**Choosing the biaxial strain in the (10-10) plane for Ti6VSiC4 (P-6m2) to reach a set maximum atomic spin moment**

For Ti6VSiC4 (P-6m2), the aim is a maximum atomic spin moment of 0.554 μB within 0.010 μB. The biaxial strain in the (10-10) plane is varied, and each setting is calculated with PBEsol in GPAW 26.7.0. Only the settings 0, +1, +2 and +3 % were available for the runs.

We begin at +2 %, which yields 0.649 μB. This is too high, and a single run does not show which way to go. A second run at 0 % gives 0.527 μB.

The target is enclosed by the runs at 0 % and +2 %. A run at +1 %, between these two, yields 0.583 μB. The target of 0.554 μB lies between the results for 0 % and +1 %. These are neighbouring settings, and neither is within the tolerance, so the search stops without a match. Of the two, 0 % is closer, at 0.527 μB. Drawing a straight line between the results, the target would be reached at about +0.5 %.